### Searching among crystals of three elements for a given effective hole mass

The task was to find which of 8 crystals of three elements had an effective hole mass of 1.58 mₑ, within 0.06 mₑ. The effective hole mass was calculated with PBE in GPAW for one candidate at a time.

The following table gives the band gap of the candidates, which had been calculated earlier.

```
candidate          band gap (eV)
K2CuAs (Cmcm)                1.0
Pb2SeS (Cm)                  0.4
AlTlH4 (C2/c)                1.1
GaCuS2 (P6_3/mmc)            0.6
BiSbS3 (C2)                  1.3
Ga2InN3 (I-4m2)              0.5
MgCd3Te4 (Amm2)              1.0
Sr2CaCl6 (I4/mmm)            4.1
```

For crystals of three elements, earlier results had shown that a larger band gap mostly went with a larger effective hole mass. The next candidate was chosen with this in mind. The search began with MgCd3Te4. Its effective hole mass came out as 0.21 mₑ. Since the result was below the target, I moved to a larger band gap and took Sr2CaCl6 (4.1 eV). This gave 2.24 mₑ. To bring the value down, a candidate with a smaller band gap was needed. The choice was BiSbS3, at 1.3 eV, and its result was 1.07 mₑ. After three runs, the search ended without a match. Based on the results so far and the rule that guided the search, the wanted crystal should have had a band gap between 1.3 eV and 4.1 eV, but none of the untried candidates fell in that range. The closest result was that of BiSbS3, at 1.07 mₑ.